The question was at which share of Si replaced by Ge the density of TiCoSi (P-62m) came to 5.781 g/cm³, within 0.070 g/cm³. This was answered by PBE calculations in the unnamed plane-wave code. Only the settings 0, 33.3, 66.7 and 100 % were available for runs.

Started at 66.7 %. Result: 6.738 g/cm³. Too high. With only one point the direction was not known, so a second run followed at 0 %, giving 5.757 g/cm³.

That met the target within the tolerance. The search was closed after two runs. Interpolated between runs: exactly 5.781 g/cm³ at about 1.6 %.